### Search among crystals of space group R-3m for a target minimum direct gap

Which of 11 crystals of space group R-3m has a minimum direct gap of 2.53 eV, within 0.10 eV? The minimum direct gap is calculated one candidate at a time with HSE06@PBE in GPAW. Structures were taken from an earlier relaxation with r2SCAN. The mean atomic mass of each candidate is already known. It is listed below.

```
candidate,mean atomic mass (u)
Sr3Nb2O8,44.36
NaTaN2,57.99
GaIn3Cd2O8,54.79
GeSnO4,42.56
TlBiTe2,167.14
Sr2NCl,56.17
K4CdAs2,59.81
TlBiS2,119.37
K4ZnP2,40.53
TlBiSe2,142.83
HfSiO4,45.10
```

Earlier data on crystals of space group R-3m show a trend. A higher mean atomic mass mostly comes with a smaller minimum direct gap.

The search begins with HfSiO4. The calculated minimum direct gap is 3.41 eV.

This is too high. A crystal with a higher mean atomic mass is next: K4CdAs2, with 59.81 u. It gives 1.28 eV.

Linear estimate: a mean atomic mass of about 51.18 u. Nearest candidate left: GaIn3Cd2O8, with 54.79 u. Result: 2.49 eV.

This meets the target of 2.53 eV. The search ends here.